**Tuning the density of states near the Fermi level of W3Si4Ge2 (C2/m) by share of Si replaced by Ga**

At which share of Si replaced by Ga does the density of states near the Fermi level of W3Si4Ge2 (C2/m) reach 0.268 states/eV per atom, within 0.005 states/eV per atom? I answer this question with calculations using PBEsol in the unnamed plane-wave code. Calculations are available only at the following settings: 0, 6.25, 12.5 and 25 %.

At 12.5 %, the starting point, the result is 0.219 states/eV per atom. That is too low, but from one point alone I cannot tell which direction raises it. I therefore tried 0 % and obtained 0.173 states/eV per atom. A linear estimate from the last two results places the target near 25.8 %. I therefore ran at 25 %, the closest setting available, which gives 0.268 states/eV per atom. That is close enough to 0.268 states/eV per atom, and the search is complete.